Crystals of space group R3: locating a crystal with a prescribed band gap

We searched 8 crystals of space group R3 for a crystal whose band gap equals 0.747 eV to within 0.100 eV, calculating one candidate at a time with LDA in SIESTA 5.4.2. Values of the volume per atom from earlier calculations are given for all candidates in the table that follows.

| candidate | volume per atom (Å³) |
|---|---|
| Ga3In3WO12 | 11.1 |
| InBAs2 | 21.7 |
| Sc2GaInS6 | 20.0 |
| Sc2GaInO6 | 11.1 |
| LiTaNbAgO6 | 11.1 |
| NaNb2CuO6 | 11.0 |
| Y3ScO6 | 13.2 |
| Sc2GaInSe6 | 23.2 |

Candidates were selected using the trend found earlier for crystals of space group R3: a larger volume per atom mostly came with a smaller band gap.

The initial candidate, Sc2GaInSe6, gave a band gap of 0.227 eV. As the last result was too low, the search moved to a smaller volume per atom and took InBAs2 (21.7 Å³), giving 0.000 eV. Contrary to the expected trend, InBAs2 gave a value further from the target, which showed that the volume per atom was not the sole factor. The search was continued. The next candidate, Sc2GaInS6, was chosen for its smaller volume per atom of 20.0 Å³, because the previous value was too low. It gave 0.761 eV. With this result, the crystal that was looked for had been found.